Using GPAW 26.7.0 with SCAN, the minimum direct gap was computed candidate by candidate to find which of 10 crystals of three elements comes to 1.81 eV within 0.10 eV. Before these calculations, the structures had been relaxed with PBEsol.

The table that follows gives the mean atomic mass of each candidate, known in advance.

```
candidate,structure,mean atomic mass (u)
Ga3AsP2,Imm2,57.7
MgZnTe2,P3m1,86.2
LiSi2N3,Cmc2_1,17.5
GaInO3,R3c,46.5
ScGaO3,P3m1,32.5
AlBN2,R3m,16.5
InCuO2,R-3m,52.6
AlGa2N3,Cm,34.7
CsLiO,Cmcm,51.9
LiGe2N3,Cmc2_1,32.4
```

For crystals of three elements, earlier results indicate that the minimum direct gap is mostly smaller where the mean atomic mass is higher. This relation was used to choose candidates.

The first candidate is MgZnTe2, with a calculated minimum direct gap of 1.70 eV. Since the value is below the target, the next choice is Ga3AsP2, whose mean atomic mass is lower at 57.7 u. The result is 1.80 eV. The search thus ends with this crystal, which meets the target within the tolerance.